**Which pressure gives Li2O (antifluorite) the wanted mean nearest-neighbour distance**

I looked for the pressure at which the mean nearest-neighbour distance of Li2O (antifluorite) comes to 1.921 Å, within 0.003 Å, using PBEsol in Quantum ESPRESSO. The setup allows runs at 0, 2.5, 5 and 10 GPa and at no other settings.

The first setting is 0 GPa. The result is 1.984 Å. The value so far is too high. Since pressure usually brings the atoms closer together, the next run was 2.5 GPa, which gave 1.965 Å. A linear estimate through the last two runs gives about 8.3 GPa. 10 GPa is the nearest setting there, with 1.920 Å. That is within the tolerance of the target, so the search ends here.